### Search among crystals that contain antimony for a given density

Using PET-MAD-S 1.6 in UPET, candidates from 14 crystals that contain antimony are calculated one after another to find a density of 4.279 g/cm³, within 0.200 g/cm³. The following table gives the mean atomic mass of each candidate, which is already known.

| candidate | mean atomic mass (u) |
|---|---|
| GaIn5Sb3As2P (Pm) | 99 |
| AlSbAsN (R3m) | 59 |
| TlGe2SbN4 (I-4) | 66 |
| Al3BSb4 (Amm2) | 72 |
| AlInSbAs (P3m1) | 85 |
| AlIn3Sb4 (Amm2) | 107 |
| PtSb (zinc blende) | 158 |
| Ga4InSb3As2 (R3m) | 91 |
| Al3Sb2As (Imm2) | 67 |
| LiSbS2 (I4_1/amd) | 48 |
| Ga6SbN5 (Cm) | 51 |
| PdSb (NiAs type) | 114 |
| Al2In3Sb4As (R3m) | 96 |
| Mg2Sb (antifluorite) | 57 |

The choice draws on earlier results for crystals that contain antimony: those with a higher mean atomic mass mostly show a higher density.

A first calculation, for PtSb, yields a density of 9.773 g/cm³.

Too high. Next comes Al3BSb4, whose mean atomic mass is lower, at 72 u, and its result is 4.533 g/cm³.

According to a straight line through the last two points, a mean atomic mass of about 68 u should meet the target. The closest remaining choice, Al3Sb2As at 67 u, gives 4.064 g/cm³.

After three runs, the screen ends without a match. Going by the results so far and the rule that guided the search, the wanted crystal should have a mean atomic mass between 67 u and 72 u, yet none of the untried candidates falls in that range. The closest result was that of Al3Sb2As, with 4.064 g/cm³.